## Screening crystals that contain tin by shear modulus

The task: find one of 11 crystals that contain tin whose shear modulus is 83.7 GPa, within 3.0 GPa. We calculate candidates one by one with MACE-MPA-0+D3(BJ) in MACE. The table below shows the formation energy for each candidate, taken from earlier calculations.

```
candidate    structure  formation energy (eV/atom)
Li2SnTeO6           R3                       −1.81
Hf2GeSnO8           Pm                       −2.71
HfSnSe2S2         P2/m                       −0.95
La2CdSnO6       P2_1/c                       −2.66
Si3Ge6SnPb2       P31m                        0.19
PtSnS4            P3m1                       −0.49
CaCdSn2O6           R3                       −2.11
MgSn5O6           Pmm2                       −1.64
Ca2TiSnO6           R3                       −2.91
BaSrZrSnO6        P4mm                       −2.96
Si3SnO8           Immm                       −2.54
```

The choice follows a trend from earlier results for crystals that contain tin: a higher formation energy mostly comes with a lower shear modulus.

We start with PtSnS4. The result is 22.8 GPa. This is too low. So we pick a crystal with a lower formation energy: CaCdSn2O6, with −2.11 eV/atom. It gives 51.5 GPa. Too low. BaSrZrSnO6 has a lower formation energy, −2.96 eV/atom. Its result is 84.7 GPa. This crystal fits the target of 83.7 GPa. We end the search here.